This search looked for the biaxial strain in the (100) plane at which SnSiO4 (P2_1) had a density of 3.134 g/cm³, within 0.010 g/cm³. All runs used PBE in Quantum ESPRESSO 7.5. The available settings were -2, -1, 0, +1 and +2 %, and no runs were made at other values.

At −1 %, the first calculation gave 3.184 g/cm³. The result was too high, and it is known that stretching a crystal usually lowers its density. The search therefore moved to +1 %, which gave 3.083 g/cm³.

A linear estimate from the last two runs put the target at about 0.0 %, so we ran at 0 %, the closest setting available. It gave 3.130 g/cm³. This was close enough to the target, and we stopped the search at that point.